Which thickness of a hydrogen-capped film with (001) faces brings Ge (P4_32_12) to the wanted electron affinity?

The task is to find the thickness of a hydrogen-capped film with (001) faces that brings the electron affinity of Ge (P4_32_12) to 3.63 eV, within 0.04 eV. Calculations with PBE in SIESTA answer it. At present the workflow accepts just the settings 3.6, 5.3, 7.1 and 8.9 Å.

At 5.3 Å, the first calculation yields 3.29 eV. Since the value is too low and one point gives no direction, we make a second run at 8.9 Å. It yields 3.71 eV. With the target bracketed by 5.3 Å and 8.9 Å, we choose 7.1 Å next and obtain 3.61 eV. This falls within the tolerance, which completes the search in three runs.